## Search over biaxial strain in the (0001) plane for a prescribed volume per atom of MgZn2SeS2 (P3m1)

Target: volume per atom of MgZn2SeS2 (P3m1) equal to 22.372 Å³, tolerance 0.090 Å³. Variable: biaxial strain in the (0001) plane. Method: revPBE. Program: GPAW 26.7.0. Runs are available only at the following settings: -3, -1.5, 0, +1.5 and +3 %.

At 0 %, the calculated value is 22.848 Å³. As stretching a crystal usually gives it more volume, a value that is too high indicates on which side to continue. The next run uses −1.5 % and yields 22.377 Å³. The result agrees with the target of 22.372 Å³ within the tolerance. The search is complete after two runs.